We look among 9 crystals that contain arsenic for one with a minimum direct gap of 3.1 eV, within 0.1 eV. Each candidate is calculated separately with HSE06 in VASP 6.6.1. We did not relax the structures again, since they had already been relaxed with PBEsol.

The table lists the mean atomic mass of the candidates, which is known in advance.

| candidate | structure | mean atomic mass (u) |
|---|---|---|
| Ga2AsP | I-42d | 61 |
| LiCr4AsO8 | I-4m2 | 30 |
| KAg2AsO4 | I-42m | 49 |
| CaMnAsF | P4/nmm | 47 |
| MgGeAs2 | I-42d | 62 |
| In6As5P | P3m1 | 91 |
| Al5AsP4 | I-4 | 33 |
| Ga3AlAs4 | P-43m | 67 |
| AlGa4As3P2 | R3m | 59 |

Earlier results for crystals that contain arsenic show that those with a higher mean atomic mass mostly have a smaller minimum direct gap. We use this to decide which candidate to try next. For Al5AsP4, the first crystal we calculate, the minimum direct gap is 2.7 eV. The result is below target, so LiCr4AsO8, with a lower mean atomic mass of 30 u, is next. It gives 3.0 eV. That makes it the crystal we set out to find.